Among 12 crystals that contain nickel, the one with a density of states near the Fermi level of 0.801 states/eV per atom is to be found, to within 0.050 states/eV per atom. The candidates are calculated one at a time in Quantum ESPRESSO 7.5 with PBEsol. Before these calculations, the crystal structures had been relaxed with PBE.

The table below gives the known mean atomic mass of all candidates.

| candidate | structure | mean atomic mass (u) |
|---|---|---|
| SrNi2As2 | I4/mmm | 71 |
| NiSi | P2_13 | 43 |
| Ni2SiGe | P2_1/m | 55 |
| Ni5Pt | Pmmm | 81 |
| NiPd | R-3m | 83 |
| Al2CoNi | Pmm2 | 43 |
| Ni6Si2B | P-62m | 47 |
| Ni3Pd | P-6m2 | 71 |
| CdNiAu3Se4 | P-43m | 120 |
| CoNi2Si6 | P-3m1 | 38 |
| Ni3PtSi3Ge | Pm | 66 |
| Ni3Cu3Sn2 | Pmm2 | 76 |

The choice of candidates can be guided by earlier results for crystals that contain nickel. In those, the density of states near the Fermi level was mostly higher when the mean atomic mass was higher. To begin with, the density of states near the Fermi level of Ni3Cu3Sn2 is calculated. It is 0.549 states/eV per atom. This result is too low, so a crystal with a higher mean atomic mass is chosen next: NiPd, whose mean atomic mass is 83 u. It gives 1.679 states/eV per atom. By a linear estimate through the last two points, a mean atomic mass of about 78 u would be needed. Of the candidates not yet calculated, Ni5Pt comes nearest, at 81 u, and its result is 1.663 states/eV per atom. Here a search is seen to end without a result. The guiding rule and the values obtained so far suggest that the wanted mean atomic mass lies between 76 u and 81 u. However, no remaining candidate has a mean atomic mass in this window, so no further run is made. The closest value, 0.549 states/eV per atom, belongs to Ni3Cu3Sn2.